Finding the right share of In replaced by Al for a chosen gap between filled and empty levels in InSe (R3m)

At which share of In replaced by Al does the gap between filled and empty levels of InSe (R3m) reach 0.85 eV, give or take 0.02 eV? Calculations with r2SCAN+rVV10 in VASP 6.6.1 can answer that. The structures themselves were not relaxed in these calculations. That step had been done earlier with HSE06+D3. The possible settings are 0, 7.14, 12.5 and 25 %. Runs at other values are not an option.

The search opens at 12.5 %, with a result of 1.01 eV. The value is above the target, and it is not yet clear which way the setting should change. At 25 % the result is 1.23 eV. The last two runs, joined by a straight line, reach the target at roughly 3.4 %. So the next run is at 0 %, the nearest setting available, giving 0.84 eV. This is close enough to the target of 0.85 eV, and the search stops.

The table below lists every run described above, in the order in which they were made.

```
share replaced (%)  gap between filled and empty levels (eV)
12.5                                                    1.01
25                                                      1.23
0                                                       0.84
```